Finding the biaxial strain in the (001) plane that gives BaCl2 (Pnma) a chosen minimum direct gap

We want the biaxial strain in the (001) plane at which BaCl2 (Pnma) has a minimum direct gap of 4.709 eV, give or take 0.020 eV, and find it with PBE+D3(BJ) in GPAW. For the structures, we used geometries relaxed with PBEsol. We can run calculations at -3.6, -2.4, -1.2 and 0 % and at no other settings.

We start at −1.2 %, which gives 4.925 eV. The value is too high, but one run alone does not tell us which way to move. A second run at −3.6 % gives 4.698 eV.

This meets the target of 4.709 eV within the tolerance, so no further runs are needed. Between the runs, the value would be exactly 4.709 eV at about −3.48 %, by interpolation.